Finding the biaxial strain in the (001) plane that gives ZrHfO4 (P-4m2) a chosen volume per atom

The target is a volume per atom of 11.38 Å³ for ZrHfO4 (P-4m2), within 0.03 Å³, and the variable to adjust is the biaxial strain in the (001) plane. Each run was a calculation with PET-OMat-S in UPET 0.3.1. For this part of the report, the only settings that could be modelled were -1.2, 0, +1.2 and +2.4 %.

The first run, at +1.2 %, gives 11.62 Å³. It is known that stretching a crystal usually gives it more volume. As the result up to this point was too high, this pointed towards 0 %, which gave 11.40 Å³. The result is within the tolerance of the target, so the search finished after two runs.